## Search over biaxial strain in the (001) plane for a chosen mean nearest-neighbour distance of WO3 (P4/ncc)

The aim was to find the biaxial strain in the (001) plane at which the mean nearest-neighbour distance of WO3 (P4/ncc) reached 1.874 Å, within 0.002 Å. This was determined by calculations with MACE-MPA-0 in MACE 0.3.16. The available settings were limited to -2, -1, 0 and +2 %, and no runs were made at other values.

Starting at 0 %, the calculation returned 1.886 Å.
The value so far was too high. Since stretching a crystal usually moves its atoms apart, the next run used -2 %, which gave 1.873 Å.
This met the tolerance, and the search stopped after two runs.
Interpolated between the runs, 1.874 Å itself would have been obtained at about -1.85 %.